# Screening crystals of space group R3m for a target elastic constant C33

The task is to identify, among 9 crystals of space group R3m, one with an elastic constant C33 of 85.04 GPa within 5.00 GPa. Calculations with SevenNet-0 in SevenNet are carried out for one candidate at a time.

The volume per atom of each candidate is known from earlier calculations and is listed below.

```
candidate   volume per atom (Å³)
BaHfO2                     20.51
K5AuSeC                    41.66
MgScGaO4                   11.59
Li2Zn2PN                   13.04
AlGaSbAs                   26.99
Zn3Cu2O5                   12.12
Si4Ge2SnC3                 15.42
MgAlInO4                   11.55
CuSbSeO                    18.76
```

For crystals of space group R3m, a larger volume per atom has mostly been accompanied by a lower elastic constant C33 in earlier results. This relation is used to direct the search.

The first candidate is Zn3Cu2O5, whose elastic constant C33 comes out as 177.63 GPa. The last result is too high, so a crystal with a larger volume per atom was taken next: BaHfO2, with a volume per atom of 20.51 Å³. It gave 117.19 GPa. A linear estimate from the last two results suggests a volume per atom of roughly 24.97 Å³. The closest remaining candidate is AlGaSbAs, with 26.99 Å³, whose calculation yielded 87.37 GPa. As this agrees with the target of 85.04 GPa, the crystal in question is the one sought, found after three runs.